At what pressure does the lattice parameter a of MgZnIN (R3m) reach 3.4677 Å, within 0.0080 Å? Calculations with PBE in the unnamed plane-wave code were used to find out. Bear in mind that we can only look at 0, 4, 8, 12 and 16 GPa, since those are the settings for which runs can be done here.

A first calculation at 0 GPa yields 3.5207 Å.

The value so far is too high. Since pressure usually shortens the lattice parameters, the next setting to try is 8 GPa, which gives 3.4314 Å.

A straight line through the last two runs reaches the target at about 4.7 GPa. The nearest available setting is 4 GPa, which gives 3.4705 Å.

That is close enough to the target of 3.4677 Å, and the search ends.